**Searching crystals that contain ruthenium for a wanted density**

Here is how I searched 12 crystals that contain ruthenium for a density of 5.85 g/cm³, within 0.30 g/cm³. The runs used PBEsol in SIESTA, one candidate at a time. The table lists the mean atomic mass of each candidate. These values were known beforehand.

| candidate | mean atomic mass (u) |
|---|---|
| TaRuGe (P-6m2) | 118.2 |
| Al2Ru (I4/mmm) | 51.7 |
| RuSi (P2_13) | 64.6 |
| Ru8W (I4/mmm) | 110.3 |
| ScAl2RuO6 (R3) | 29.6 |
| Nb3RuCN2 (I4mm) | 60.0 |
| NiRu (R-3m) | 79.9 |
| CaRuSO2 (P4/mmm) | 41.0 |
| CoRuSi4 (P4/mmm) | 45.4 |
| Ti2NiRuSi2 (R-3m) | 51.9 |
| VRuO4 (Cmmm) | 36.0 |
| Hf2NiRuSi2 (R-3m) | 95.5 |

I chose by mean atomic mass. In earlier results for crystals that contain ruthenium, crystals with a higher mean atomic mass mostly have a higher density. CaRuSO2 came first, with a result of 4.68 g/cm³. Too low. Next was Ti2NiRuSi2, with a higher mean atomic mass of 51.9 u. The result was 5.68 g/cm³. That matches 5.85 g/cm³ within the tolerance. This is the one. It took two runs.